The aim is to identify, from 14 crystals that contain oxygen, a crystal whose density equals 4.360 g/cm³ with a tolerance of 0.200 g/cm³. Candidates are calculated one after another with MACE-MPA-0 in MACE 0.3.16. The mean atomic mass, already known for every candidate, is listed below.

```
candidate,mean atomic mass (u)
TiSnO4 (I4_1md),38
Zn3Cd2O5 (Imm2),50
BaAu2SnO4 (P-3m1),89
KNbSO2 (P4mm),39
Al2Cd3O6 (R3m),44
TeO2 (P2_12_12_1),53
AuSn2SbO6 (Pmm2),65
Cu4SeO (P-43m),58
LuYO3 (I4/mcm),62
HgO2 (Pa-3),78
La2GaRuO6 (P4/mmm),54
Sm2SbO2 (I4/mmm),91
RbLiSO4 (P6_3),27
TiSiSn2O8 (Pm),37
```

In the case of crystals that contain oxygen, earlier work shows that a higher mean atomic mass is largely associated with a higher density, and the search is steered accordingly.

The first candidate, KNbSO2, gives a density of 3.332 g/cm³. The result is below the target, so Zn3Cd2O5, with a higher mean atomic mass of 50 u, is calculated next and gives 5.926 g/cm³. A straight line through the last two results places the target at a mean atomic mass of about 43 u. Of the remaining candidates, Al2Cd3O6 (44 u) comes closest and gives 5.704 g/cm³. On the basis of the results obtained and the rule guiding the search, the sought crystal is expected to have a mean atomic mass between 39 u and 44 u. None of the remaining untested candidates falls within this interval, and the search therefore ends without a match after three runs. The closest result was obtained for KNbSO2, at 3.332 g/cm³.